## Biaxial strain in the (111) plane and the phonon-limited electron mobility at 300 K in the strained plane of CdS (zinc blende)

Search for the biaxial strain in the (111) plane that brings the phonon-limited electron mobility at 300 K in the strained plane of CdS (zinc blende) to 369 cm²/(V s), within 1 cm²/(V s). The values are calculated with PBEsol in Quantum ESPRESSO 7.5. Mobilities combine HSE06 bands (VASP) with GGA electron–phonon couplings (Quantum ESPRESSO). The calculations can be done at -2.25, -1.5, -0.75 and 0 % and at no other setting.

The first run is at 0 %. It gives 384 cm²/(V s). The first run used a setting at one end of the range. Its result was too high. Only settings on one side remain. The next run uses -1.5 % and gives 378 cm²/(V s). Not far enough yet. Continuing in the same direction, the run at -2.25 % gives 369 cm²/(V s). That meets the tolerance, and the search stops after three runs.

The table lists all runs described above, in the order they were made.

| strain (%) | phonon-limited electron mobility at 300 K in the strained plane (cm²/(V s)) |
|---|---|
| 0 | 384 |
| -1.5 | 378 |
| -2.25 | 369 |